### Finding the biaxial strain in the (001) plane at which NaFeO2 (C2/m) reaches a target strain normal to the plane

The target for NaFeO2 (C2/m) is a strain normal to the plane of 1.1 %, within 0.1 %. The setting to find is the biaxial strain in the (001) plane, and PBEsol calculations in Quantum ESPRESSO are used for it. The available settings are -2, -1, +1 and +2 %, and no others.

Run one is at +2 % and yields -1.1 %. So far the result is too low. We know that a crystal that is stretched in a plane usually gets thinner across it. That points to -1 %, which gives 0.5 %. A linear estimate from the last two points puts the target near -2.1 %. We run the closest available setting, -2 %, and get 1.1 %. That matches 1.1 % within the tolerance, so no more runs are needed.